## Tuning the density of WMoN2 (P-3m1) by biaxial strain in the (0001) plane

For WMoN2 (P-3m1), the biaxial strain in the (0001) plane is sought at which the density equals 12.678 g/cm³ to within 0.010 g/cm³. The runs use PBE in Quantum ESPRESSO. Calculations can be done at -1.5, -1, -0.5 and 0 % and at no other setting.

The search begins at -1 %, with a result of 12.769 g/cm³. It is known that stretching a crystal usually lowers its density. With the current value too high, the search continues at 0 %, which yields 12.594 g/cm³. The last two runs, joined by a straight line, point to about -0.48 %. At -0.5 %, the nearest setting available, the result is 12.681 g/cm³. This agrees with 12.678 g/cm³ to within the tolerance, and the search is complete.